Search over the share of Nb replaced by W for a target lattice parameter a of NbVC (P3m1)

Calculations with vdW-DF-cx in VASP were used to establish the share of Nb replaced by W at which NbVC (P3m1) attained a lattice parameter a of 2.996 Å, with a tolerance of 0.002 Å. The grid of settings comprised 0, 33.3, 66.7 and 100 % only.

At 0 %, the initial calculation yielded 3.012 Å.
The starting run was made at the end of the available range, and its value was too high. Only settings on one side were left, and 33.3 % was tried next. It gave 2.996 Å.
The value was within the tolerance, and the search was complete after two runs.